## Searching among crystals of space group Aem2 for a crystal with a chosen formation energy

This search looks among 11 crystals of space group Aem2 for a formation energy of -2.986 eV/atom within 0.040 eV/atom. Each candidate is calculated in turn with PBE+U in VASP 6.6.1.

The table gives the known mean atomic mass of every candidate.

| candidate | mean atomic mass (u) |
|---|---|
| CaLaVO4 | 42.0 |
| BaLaMnO4 | 56.5 |
| LiVPO5 | 21.1 |
| BaHoVO4 | 59.6 |
| Sr3V2TlO8 | 49.8 |
| SrLaVO4 | 48.8 |
| CaPrMnO4 | 42.8 |
| CrBiS2O8 | 37.8 |
| YVS2O8 | 27.7 |
| CaLuVO4 | 47.1 |
| YVSe2O8 | 35.5 |

For crystals of space group Aem2, earlier results indicate that formation energy mostly falls where mean atomic mass is higher. The search uses this to pick candidates. For the first candidate, BaHoVO4, the formation energy comes out at -3.152 eV/atom. Since the result is too low, BaLaMnO4 is chosen next for its lower mean atomic mass of 56.5 u, and it gives -2.991 eV/atom. Here the result is within the tolerance around the target -2.986 eV/atom, so this is the crystal sought.